## The ionisation energy of films that contain tin and a search for a target value

This part looks for a crystal among 14 films that contain tin whose ionisation energy is 4.597 eV, with a tolerance of 0.100 eV. Candidates are calculated one after the other with PBEsol, using VASP 6.6.1.

The table below lists the band gap of each candidate, taken from earlier calculations.

| candidate | crystal structure | film | band gap (eV) |
|---|---|---|---|
| BaSnS2(010) | P2_1/c | 12.0 Å | 1.720 |
| Ge2Sn(11-20) | P-3m1 | 8.4 Å, H-capped | 0.729 |
| HfSnS3(010) | Pnma | 7.4 Å | 1.535 |
| Si4GeSn(010) | Imm2 | 12.0 Å, H-capped | 0.380 |
| Cs2SnCl6(111) | Fm-3m | 17.9 Å | 2.717 |
| Si3GeSn2(100) | I-4m2 | 6.2 Å, H-capped | 0.958 |
| SiSn(001) | Pmma | 6.0 Å, H-capped | 1.023 |
| PtSnS4(110) | Imma | 10.2 Å | 0.590 |
| SrCdSnH2(11-20) | P3m1 | 7.1 Å | 0.672 |
| Na2ZnSnO4(010) | C2/m | 7.9 Å | 0.644 |
| Hf3SnO8(001) | Immm | 6.8 Å | 3.186 |
| SiGe4Sn(010) | Imm2 | 4.1 Å, H-capped | 1.333 |
| SiGe3Sn2(100) | Imm2 | 8.3 Å, H-capped | 0.413 |
| TiSnO4(100) | Pmn2_1 | 9.2 Å | 1.466 |

The choice of candidates was guided by a trend seen in earlier results for films that contain tin: those with a larger band gap mostly have a higher ionisation energy. The first calculation is for Si4GeSn(010) and gives 4.125 eV. The result lies below the target, so Ge2Sn(11-20) is tried next, as its band gap is larger (0.729 eV). It gives 4.480 eV. The last two results give a straight line. The target lies at a band gap of about 0.844 eV. Of the candidates left, Si3GeSn2(100) is closest (0.958 eV). It gives 4.588 eV. With 4.588 eV, Si3GeSn2(100) is close enough to 4.597 eV, and the search ends after three runs.